# Screening crystals that contain bismuth for mean nearest-neighbour distance

Which of 15 crystals that contain bismuth has a mean nearest-neighbour distance of 2.824 Å, to within 0.040 Å? The mean nearest-neighbour distance is obtained candidate by candidate from PBE calculations in CP2K.

The mean atomic mass of each candidate is already known and is listed below.

| candidate | structure | mean atomic mass (u) |
|---|---|---|
| KSn2BiO6 | Amm2 | 58 |
| SrHfBi2Sb4 | P4/mmm | 146 |
| GaBi | zinc blende | 139 |
| Bi6Sb2AsPCl2O8 | P1 | 90 |
| PbBi2Te2S2 | I-4m2 | 135 |
| PdBi | Cmc2_1 | 158 |
| TlBiSeS | P4/mmm | 131 |
| ScBiO3 | R3c | 60 |
| KHf2BiO6 | P4/mmm | 70 |
| CuBiO2 | P4mm | 76 |
| Y4Pd4SiBi | P4/m | 102 |
| TaBiO4 | I4_1/amd | 76 |
| In5BiSb4 | R3m | 127 |
| Pb4Bi2O9 | P-3m1 | 93 |
| Sr2BiAsO6 | I4/m | 56 |

Earlier calculations on crystals that contain bismuth indicate that mean atomic mass and mean nearest-neighbour distance mostly rise together: a higher mean atomic mass usually accompanies a larger mean nearest-neighbour distance. The candidates are chosen accordingly.

The first candidate is In5BiSb4, with a mean nearest-neighbour distance of 2.889 Å. A result above the target calls for a crystal with a lower mean atomic mass. The next candidate, Y4Pd4SiBi (102 u), gives 2.832 Å. This crystal thus meets the target of 2.824 Å within the tolerance and ends the search after two runs.